The aim is to find the biaxial strain in the (001) plane at which the mean nearest-neighbour distance of TiO2 (Pbca) reaches 1.907 Å, within 0.002 Å, using rigid-ion Morse calculations in LAMMPS. For now, the runs are limited to the settings -4.5, -3, -1.5 and 0 %.

A first run at 0 % comes out at 1.916 Å. Our value at this stage is too high, and stretching a crystal usually moves its atoms apart. The next setting is therefore -3 %, with a result of 1.895 Å. The linear estimate through the last two points is about -1.3 %. At -1.5 %, the nearest setting available, the result is 1.907 Å. This lies within the tolerance, so the search ends here.

The table below lists every run described above, in the order in which it was made.

```
strain (%)  mean nearest-neighbour distance (Å)
0                                         1.916
-3                                        1.895
-1.5                                      1.907
```